**The strain along [1-100] under uniaxial stress at which WS2 (P6_3/mmc) attains a specified density**

The density of WS2 (P6_3/mmc) is to be brought to 7.81 g/cm³, within 0.01 g/cm³, by adjusting the strain along [1-100] under uniaxial stress. All runs use GFN1-xTB in tblite 0.8.0. Only the settings 0, +1.5, +3 and +4.5 % are accessible to the calculations.

A first calculation is made at 0 %, with the result 8.04 g/cm³. At this stage the result is too high. It is known that stretching a crystal usually lowers its density. The search therefore moves to +1.5 %, where the value is 7.96 g/cm³. The straight line through the previous two results meets the target at about +4.3 %. Taking the nearest available setting, +4.5 %, the value obtained is 7.81 g/cm³. This lies within the tolerance, and the search ends here.